My question here is simple: what biaxial strain in the (001) plane brings the mean nearest-neighbour distance of V2CoNiSi2 (P-4m2) to 2.306 Å, give or take 0.001 Å? To find out, I ran PBEsol calculations in VASP. Only the following settings could be computed: -1, -0.5, 0, +0.5 and +1 %.

My first run, at 0 %, gives 2.316 Å. So far the value was too high. It is well established that stretching a crystal usually moves its atoms apart, so the next setting to try was -0.5 %, and it gave 2.311 Å. The linear estimate from the last two runs is about -1.00 %. The nearest setting I can use is -1 %, which gives 2.307 Å. That result lies within the tolerance, so three runs were all it took.